The aim here is to find the pressure that gives CsLuBr2Cl2 (R3m) a lattice parameter c of 27.83 Å, within 0.05 Å. I ran the calculations with SevenNet-l3i5 in SevenNet 0.13.0. The available settings are 0, 0.5, 1, 1.5 and 2 GPa. No runs are possible between or beyond these values.

The search began at 1.5 GPa, with a result of 27.40 Å. The value so far is too low. Since pressure usually shortens the lattice parameters, I moved to 0.5 GPa, which gave 27.84 Å. Since this lies within the tolerance, no further runs were needed. The search took two runs in total. Exactly 27.83 Å would be reached at about 0.523 GPa, by interpolation between the runs.